In-plane stress of Ru4Mo (P-6m2) as a function of biaxial strain in the (0001) plane

At which biaxial strain in the (0001) plane does the in-plane stress of Ru4Mo (P-6m2) come to -11.8 GPa, within 1.0 GPa? Calculations with PET-OMat-S in UPET give the answer. Results can be looked up for the settings -2, -1, +1 and +2 %, but not for any intermediate setting.

Starting at +2 %, we obtain 9.4 GPa. At this point the result is too high. It is known that more stretching needs more tensile stress. The search therefore continues with +1 %, and the value becomes 4.9 GPa. The last two runs, joined by a straight line, point to about -2.7 %. The nearest available setting is -2 %. It gives -12.4 GPa. This meets the target within the tolerance. In total the search took three runs.